The task in this exercise is to find the pressure that brings the lattice parameter c of Ga2SbAs (P-4m2) to 3.0566 Å, to within 0.0040 Å, using PBE as implemented in VASP 6.6.1. Calculations are available only at the following settings: 0, 1, 2 and 3 GPa.

At 0 GPa, the first result is 3.1084 Å.

The value so far is too high. Because pressure usually shortens the lattice parameters, the next setting should lie on the side this indicates, so we try 2 GPa. It gives 3.0583 Å. With this result inside the tolerance, the search ends after two runs.